Among 10 point defects in crystals that contain silicon, which has a maximum gap near the Fermi level of 3.84 eV, within 0.10 eV? We calculate the maximum gap near the Fermi level for one candidate after another with PBEsol in the unnamed code. Earlier calculations give the following values of distance to the site's neighbours for the candidates.

```
candidate   crystal structure                                              defect  mean distance to neighbours (Å)
SrSiO3                   C2/c                           H-doped, cell of 30 atoms                           1.5189
SiGe4                    R-3m                          Al-doped, cell of 70 atoms                           2.4564
MgCdSi2As4                I-4                          Sn-doped, cell of 40 atoms                           2.6621
MgSiP2                  I-42d                           S-doped, cell of 40 atoms                           2.3005
SiGe              zinc blende                          In-doped, cell of 54 atoms                           2.5458
Si3SnC4                  P3m1  8.33% In, −1.5% biaxial strain in the (0001) plane                           2.1180
SiGeO4                     C2                          Al-doped, cell of 36 atoms                           1.7387
ZrHfSiGeO8                I-4                          Nb-doped, cell of 48 atoms                           2.1701
In2Si2O7                Fd-3m                          Sb-doped, cell of 44 atoms                           1.9765
Ca3SiO                   Imma                           S-doped, cell of 30 atoms                           2.5713
```

Earlier results for point defects in crystals that contain silicon show that those with a larger distance to the site's neighbours mostly have a smaller maximum gap near the Fermi level. This guides the choice of the next candidate. Start with Sb-doped In2Si2O7. The result is 1.56 eV. The result is below target, so a smaller distance to the site's neighbours is called for. H-doped SrSiO3 has 1.5189 Å and comes out at 4.68 eV. A linear estimate based on the last two runs points to a distance to the site's neighbours of about 1.6421 Å. Al-doped SiGeO4, at 1.7387 Å, is the nearest remaining choice and gives 3.81 eV. This is the required crystal. The search took three runs.